Searching crystals that contain niobium for one with the wanted density of states near the Fermi level

The question was which of 8 crystals that contain niobium has a density of states near the Fermi level of 0.13 states/eV per atom, to within 0.03 states/eV per atom. I calculated the density of states near the Fermi level for one candidate at a time with SOGGA in VASP 6.6.1.

The table below gives the volume per atom for each candidate, taken from earlier calculations.

```
candidate         volume per atom (Å³)
TaNb3 (Fm-3m)                   17.420
Ta2Nb2CN (P3m1)                 13.432
Nb3B2 (P4/mbm)                  12.334
NbN (WC type)                   10.563
Nb5Co4W (P4/mmm)                14.207
ZrNb3C4 (Cmmm)                  11.300
NbAl6Mo (P4/mmm)                15.168
NbCo6Mo (P4/mmm)                11.367
```

Past results for crystals that contain niobium show the volume per atom and density of states near the Fermi level rising together for the most part, with a larger volume per atom generally meaning a higher density of states near the Fermi level. That shaped the order of the search. I started with Ta2Nb2CN, which came out at 0.37 states/eV per atom. With the result too high, I turned to Nb3B2, which has a smaller volume per atom (12.334 Å³), and obtained 0.28 states/eV per atom. That is too high, so the next candidate had a smaller volume per atom: NbCo6Mo, at 11.367 Å³. It gave 1.03 states/eV per atom. The value for NbCo6Mo moved away from the target rather than towards it, a sign that the volume per atom alone doesn't decide things. Being above the target, this pointed towards a smaller volume per atom, so I took NbN next, with a volume per atom of 10.563 Å³, and got 0.12 states/eV per atom. So this is the crystal in question, and the search ended after four runs.